The task is to pick, from 11 crystals that contain caesium, a crystal whose refractive index is 1.60, within 0.03. The refractive index is computed with PBEsol in VASP 6.6.1, one candidate after another.

The minimum direct gap values below come from earlier calculations, one for each candidate.

\begin{tabular}{lrr}
\hline
candidate & structure & minimum direct gap (eV) \\
\hline
CsRb3H4 & Pm-3m & 2.242 \\
CsCaBr3 & cubic perovskite & 4.633 \\
Cs3BiSbBr9 & P3m1 & 2.093 \\
Cs2ClF & P4/mbm & 4.774 \\
Cs2RbKS6 & Cm & 1.465 \\
ThCs2F6 & P-62m & 6.490 \\
Cs2TiAg2S4 & P4\_2/mcm & 1.837 \\
Cs2NaYF6 & Fm-3m & 7.081 \\
CsI & CsCl type & 3.903 \\
CsCl & P6\_3/mmc & 4.569 \\
Cs2HgTe2 & Pbam & 1.756 \\
\hline
\end{tabular}

Earlier results for crystals that contain caesium suggest that a larger minimum direct gap usually goes with a lower refractive index, and we use that to guide the choice.

For the first calculation I took CsCaBr3. The result is 1.77. Since the result is too high, I moved to a crystal with a larger minimum direct gap, namely Cs2ClF (4.774 eV), which gives 1.64. This is too high. Going to a larger minimum direct gap leads to ThCs2F6, at 6.490 eV, which gives 1.60. This crystal matches the target within tolerance, which ends the search.